For MgZnO2 (Pmma), the biaxial strain in the (100) plane is sought at which the minimum direct gap equals 4.422 eV to within 0.010 eV. The calculations employ GLLB-SC and were run in GPAW. The geometries were not relaxed in the present calculations. They had been relaxed earlier with PBE+D3(BJ). Only the settings -2, -1, 0, +1 and +2 % are open to calculation in the present work.

The initial run was made at 0 % and produced 4.351 eV.
The value falls short of the target, but from one run it cannot be told which way to go. A second calculation at -1 % was carried out for this reason and yielded 4.426 eV.
The search is therefore complete, having required two runs in total.